**Setting the density of WN (WC type) by varying the strain along [0001] under uniaxial stress**

We search for the strain along [0001] under uniaxial stress that sets the density of WN (WC type) to 15.85 g/cm³ within 0.01 g/cm³. Each run uses r2SCAN in the unnamed code. Calculations are available only at 0, +1.5, +3 and +4.5 %.

The first run, at 0 %, gives 16.13 g/cm³. The result to date is too high. The next step follows from the fact that stretching a crystal usually lowers its density. Setting +3 % gives 15.95 g/cm³.

We draw a straight line through the last two results. It reaches the target at about +4.7 %. At +4.5 %, the nearest option, we obtain 15.84 g/cm³. With this result inside the tolerance, the search stops.

The table below gives every run in chronological order.

| strain (%) | density (g/cm³) |
|---|---|
| 0 | 16.13 |
| 3 | 15.95 |
| 4.5 | 15.84 |